Calculations with revPBE in ABINIT 10.8.3, carried out for one candidate at a time, are used to find which of 9 crystals that contain strontium has a minimum direct gap of 1.88 eV within 0.05 eV. The geometries used here come from an earlier relaxation with PBE. For each candidate, the mean atomic mass is available in advance:

| candidate | structure | mean atomic mass (u) |
|---|---|---|
| BaSrHfTiO6 | F-43m | 54.73 |
| Sr3Ti2O7 | I4/mmm | 39.22 |
| BaSrTi2O6 | Fm-3m | 41.67 |
| SrTi2SnO6 | Fm-3m | 39.81 |
| SrCaTi2O6 | Fm-3m | 31.94 |
| BaSrHfSnO6 | F-43m | 61.81 |
| SrSb2O6 | P-31m | 47.46 |
| SrTi2PbO6 | Fm-3m | 48.65 |
| SrCaTi2O6 | P4mm | 31.94 |

For crystals that contain strontium, previous results show a larger minimum direct gap in most cases where the mean atomic mass is higher. This relation directs the search.

SrTi2SnO6 is taken first and gives 1.67 eV.

Since the result is too low, BaSrTi2O6 is chosen next for its higher mean atomic mass (41.67 u). Its calculation yields 1.85 eV.

This crystal is therefore the one sought, and the search ends.